This search looked for a crystal among 9 crystals of three elements whose density was 4.866 g/cm³ to within 0.100 g/cm³. Each candidate was calculated separately with PBE in VASP.

Values of mean atomic mass, available in advance for all candidates, are listed here.

| candidate | mean atomic mass (u) |
|---|---|
| Ca2Ge2N (P3m1) | 47.88 |
| Al3BP4 (R3) | 26.96 |
| In2SiS5 (F-43m) | 52.25 |
| MgZn4O (I4/m) | 50.30 |
| LiGeN (P4/mmm) | 31.19 |
| Mg2Ti2O3 (P-3m1) | 27.48 |
| Cr2MoSi6 (C222) | 40.94 |
| Y3ScRu4 (Im-3m) | 89.49 |
| W2O3F3 (Pmm2) | 59.08 |

Among crystals of three elements, a higher mean atomic mass had mostly gone with a higher density in earlier results, and the choice was guided by this.

Starting with W2O3F3, the result was 6.421 g/cm³. To bring the value down toward the target, Cr2MoSi6 was taken next for its lower mean atomic mass of 40.94 u. The result was 5.437 g/cm³. A straight line through the last two results gave about 30.41 u for the mean atomic mass at the target. The candidate left closest to this was LiGeN, at 31.19 u, and it gave 4.160 g/cm³. The search ended without a match. Based on the results so far and the rule that guided the search, the wanted crystal was expected to have a mean atomic mass between 31.19 u and 40.94 u, but none of the untried candidates fell in that range. The closest result was that of Cr2MoSi6, at 5.437 g/cm³.